## The pressure at which C (diamond) reaches a target mean nearest-neighbour distance

We determine the pressure at which C (diamond) has a mean nearest-neighbour distance of 1.530 Å. The tolerance is 0.001 Å. Calculations use SCC-DFTB as implemented in DFTB+ 25.1. Calculations are available only at 0, 3, 6, 9 and 12 GPa.

At 0 GPa, the first calculation yields 1.540 Å. The result to date is too high. The next step follows from the fact that pressure usually brings the atoms closer together. Setting 3 GPa gives 1.538 Å. A straight line through the last two runs reaches the target near 15.0 GPa. The nearest available setting is 12 GPa. It gives 1.530 Å. It matches 1.530 Å within the tolerance. The search ends after three runs.